This search looked for the strain along [0001] under uniaxial stress that gave SiC (wurtzite) a mean nearest-neighbour distance of 1.8676 Å, within 0.0030 Å. The mean nearest-neighbour distance was calculated with WC, using ABINIT. We were able to run the calculations at -3, -1.5, 0, +1.5 and +3 % and at no other settings.

The search began at +1.5 %, with a result of 1.8858 Å. At this point the value was too high. From physics, stretching a crystal usually moves its atoms apart. Following this, 0 % was run next and gave 1.8820 Å. The change went the right way but fell short of the target, so I went further, to −1.5 %. It gave 1.8772 Å. A straight line through the last two runs reached the target at about −4.5 %. The nearest available setting was −3 %, which gave 1.8602 Å. The results for −3 % and −1.5 %, two neighbouring settings, bracketed 1.8676 Å, but neither was close enough. The search therefore ended without a match. −3 % was the closest, giving 1.8602 Å, and a straight line between the two points crossed the target near −2.3 %.